### Screening films that contain tin by surface energy

Here the question is which of 16 films that contain tin reaches a surface energy of 1.3 J/m², within 0.1 J/m². We answer it by calculating one candidate after another with PET-MAD-S 1.6 in UPET 0.3.1. Previous calculations fix the mean nearest-neighbour distance of every candidate. The table below gathers these results.

| candidate | crystal structure | film | mean nearest-neighbour distance (Å) |
|---|---|---|---|
| SnSb(100) | P4/mmm | 12.4 Å | 2.91 |
| ZnSnTeC(11-20) | R3m | 7.6 Å | 2.18 |
| SnO2(0001) | P3_121 | 10.4 Å | 1.94 |
| Si2GeSnC2(100) | I-4m2 | 3.5 Å | 1.95 |
| SnSiO4(110) | I4_1/amd | 9.3 Å | 1.71 |
| SnPb2Se3(11-20) | P-3m1 | 4.3 Å | 2.78 |
| Ge2SnTe2Se(010) | P3m1 | 6.3 Å | 2.67 |
| SnGeSiC(11-20) | R3m | 3.8 Å | 2.00 |
| HfSn(11-20) | R-3m | 11.2 Å | 3.00 |
| TiSnO4(100) | I-4m2 | 5.8 Å | 1.92 |
| CuAuSn2(11-20) | P-3m1 | 4.2 Å | 2.60 |
| AuPtSn8(010) | C222 | 17.6 Å | 2.80 |
| ZnIrRuSn(110) | P4mm | 8.8 Å | 2.62 |
| Sn2PbSe3(11-20) | P-3m1 | 8.5 Å | 2.78 |
| SnPbTeSe(11-20) | R3m | 4.4 Å | 2.83 |
| GeSnSb2Te5(010) | Cm | 12.4 Å | 2.85 |

The choice follows a trend from earlier results for films that contain tin: those with a larger mean nearest-neighbour distance mostly have a lower surface energy.

We begin with ZnSnTeC(11-20) and obtain 0.6 J/m². The value lies below the target, and TiSnO4(100), with a smaller mean nearest-neighbour distance of 1.92 Å, comes next. The calculation yields 0.9 J/m². The result falls short of the target. We turn to a crystal with a smaller mean nearest-neighbour distance, SnSiO4(110) with 1.71 Å, and obtain 1.3 J/m². This meets the target of 1.3 J/m², so this crystal is the one sought.